Search among crystals of space group P-43m for a prescribed mean nearest-neighbour distance

The mean nearest-neighbour distance of 11 crystals of space group P-43m is computed candidate by candidate at the LAK level in VASP 6.6.1 until a value of 2.323 Å within 0.030 Å is obtained. Known values of the mean atomic mass are given for all candidates in the following table.

```
candidate  mean atomic mass (u)
SnC7                      25.35
Ga3InP4                   55.99
AlGa3Sb4                  90.40
Al3AsN4                   26.49
Ga4Sb3N                   82.27
InCoF4                    41.62
In4As3N                   87.26
Al4AsP3                   34.47
In4SbAs3                 100.73
Sc3AlN4                   27.23
Al3SbN4                   32.34
```

Candidates are selected on the basis that, for crystals of space group P-43m, earlier results mostly link a higher mean atomic mass with a larger mean nearest-neighbour distance.

InCoF4 is calculated first and gives 1.963 Å. Since this result is too low, a crystal with a higher mean atomic mass is selected next: Ga4Sb3N, with 82.27 u, which gives 2.339 Å. This crystal is therefore the one sought, and the search was ended after two runs.